My target is a mean nearest-neighbour distance of 2.460 Å for Si3Sn (P-4m2), with a tolerance of 0.001 Å. I vary the biaxial strain in the (001) plane and calculate each setting with PET-OMat-S in UPET. I can only run calculations at the following settings: -0.75, 0, +0.75 and +1.5 %.

My first calculation was at 0 %. The result is 2.452 Å. The value so far was too low. Since stretching a crystal usually moves its atoms apart, I moved to +1.5 %, on the side this points to, and obtained 2.468 Å.

Drawing a straight line through the last two results, I estimate the target at roughly +0.75 %. I ran the closest available setting, +0.75 %, and got 2.460 Å. This is within the tolerance, so I stopped the search after three runs.